We searched for the pressure at which the mean nearest-neighbour distance of HfSiO4 (P-42_1m) equals 1.824 Å to within 0.001 Å. All runs used PET-MAD-S 1.6 as implemented in UPET. No setting other than 0, 2.5, 5 and 10 GPa is accessible to the calculations.

A first calculation at 0 GPa yielded 1.829 Å.

So far the result is too high. It is known that pressure usually brings the atoms closer together. The search therefore moves to 2.5 GPa. There the value is 1.824 Å.

This lies within the tolerance of the target value. No further runs are needed.